Sought is a crystal among 14 films that contain indium whose surface energy is 0.47 J/m² (within 0.03 J/m²). Candidates are calculated one after the other with r2SCAN, using the unnamed code.

For reference, mean nearest-neighbour distance is listed below for all candidates, taken from calculations made earlier.

```
candidate             crystal structure    film  mean nearest-neighbour distance (Å)
ZnInAsTe(11-20)                     R3m  10.7 Å                                 2.53
ScInN2(010)                        C2/m   6.5 Å                                 2.12
ScInSe2(11-20)                      R3m   7.6 Å                                 2.64
Al2In2P3N(11-20)                   P3m1   9.6 Å                                 2.26
Al3In3SbAs3P2(10-10)               P31m  12.4 Å                                 2.46
ScIn2Cu3O6(010)                    C2/m  14.8 Å                                 1.90
AlInBi2(010)                       Amm2  12.1 Å                                 2.93
GaInAsP(010)                         Cm  10.3 Å                                 2.43
Mg2InCuS4(100)                    I-42m   8.4 Å                                 2.39
Sc6In2O(111)                      Fm-3m  15.4 Å                                 2.43
In5AsP3N(010)                      Imm2   4.1 Å                                 2.38
La2GaIn(110)                     P4/mmm   5.4 Å                                 3.30
YScInN3(110)                       I4mm   7.0 Å                                 2.25
LiInO2(100)                    I4_1/amd   4.3 Å                                 2.13
```

Among films that contain indium, a larger mean nearest-neighbour distance has mostly been found together with a lower surface energy in earlier results. The choice of the next candidate was guided by this. The search is started with ScIn2Cu3O6(010). Its surface energy is found to be 1.07 J/m². Since the value is too high, a larger mean nearest-neighbour distance is looked for. In5AsP3N(010) (2.38 Å) is chosen and gives 0.56 J/m². Following a straight line through the last two results, a mean nearest-neighbour distance of about 2.46 Å should fit. Al3In3SbAs3P2(10-10), with 2.46 Å, is the nearest remaining and gives 0.61 J/m². The rule of thumb is not followed by Al3In3SbAs3P2(10-10), whose result lies further from the target. Other factors than the mean nearest-neighbour distance must play a part, and the search is continued. With the result above the target, ZnInAsTe(11-20) is calculated next, as its mean nearest-neighbour distance of 2.53 Å is larger. This yields 0.46 J/m². The target of 0.47 J/m² is met by ZnInAsTe(11-20), with 0.46 J/m². Four runs were needed.